## Selecting by Young's modulus among crystals that contain zirconium

Among 17 crystals that contain zirconium, I wanted to find one with a Young's modulus of 125.8 GPa, allowing 9.0 GPa. Rather than calculating all of them, I computed the Young's modulus with PET-OMat-S in UPET 0.3.1 for one candidate after another. Earlier calculations provide the mean nearest-neighbour distance of every candidate, and I collect them here.

<table>
<tr><th>candidate</th><th>structure</th><th>mean nearest-neighbour distance (Å)</th></tr>
<tr><td>ZrHfTaN3</td><td>P-3m1</td><td>2.241</td></tr>
<tr><td>BaSrZr2O6</td><td>Fm-3m</td><td>2.277</td></tr>
<tr><td>ScZr2HfN</td><td>Cmc2_1</td><td>2.385</td></tr>
<tr><td>Zr2Hf2N3</td><td>R3m</td><td>2.264</td></tr>
<tr><td>Sr2ZrVO6</td><td>P4/mmm</td><td>2.152</td></tr>
<tr><td>Zr5HfN6</td><td>P-6m2</td><td>2.292</td></tr>
<tr><td>ZrHf5Ni3Pt3Ge6</td><td>Pmm2</td><td>2.594</td></tr>
<tr><td>Zr2InNiAu</td><td>Cmmm</td><td>2.702</td></tr>
<tr><td>ZrHf2WO8</td><td>P-4m2</td><td>2.108</td></tr>
<tr><td>ZrVSiGe</td><td>Pmm2</td><td>2.589</td></tr>
<tr><td>ZrMo2CN2</td><td>P3m1</td><td>2.180</td></tr>
<tr><td>ZrRu</td><td>CsCl type</td><td>2.833</td></tr>
<tr><td>ZrTaCo4Si4</td><td>Cmmm</td><td>2.351</td></tr>
<tr><td>Zr2HfTaFe8</td><td>P3m1</td><td>2.581</td></tr>
<tr><td>ZrWN2</td><td>P-3m1</td><td>2.230</td></tr>
<tr><td>ZrO2</td><td>P2_1/c</td><td>2.098</td></tr>
<tr><td>ZrSn3S8</td><td>R-3m</td><td>2.599</td></tr>
</table>

In earlier results for crystals that contain zirconium, the mean nearest-neighbour distance and the Young's modulus have mostly moved in opposite directions, a larger mean nearest-neighbour distance going with a lower Young's modulus. I follow this trend in picking the next candidate.

I began with Zr2Hf2N3, for which the Young's modulus comes out as 244.6 GPa. The result is above the target. Moving to a larger mean nearest-neighbour distance, I took Zr2HfTaFe8, at 2.581 Å, which gives 154.2 GPa. A linear estimate from the last two results places the target near a mean nearest-neighbour distance of 2.681 Å. The closest remaining candidate is Zr2InNiAu (2.702 Å), which gives 132.7 GPa. The search is over: this is the crystal that meets the target of 125.8 GPa.